At which biaxial strain in the (010) plane does the density of MgPb2Se2S (Immm) come to 6.615 g/cm³, within 0.020 g/cm³? PBEsol calculations in GPAW 26.7.0 were used to find out. The calculations could be set up at 0, +1, +2 and +3 % and at no other settings.

A first calculation at 0 % returned 6.958 g/cm³. Because stretching a crystal usually lowers its density, and because the value so far was too high, the search continued with +1 %. This run gave 6.838 g/cm³. The last two runs, joined by a straight line, indicated about +2.9 %. At +3 %, the closest available, the result was 6.609 g/cm³. This satisfied the target value, 6.615 g/cm³, within the tolerance. The search was stopped after three runs.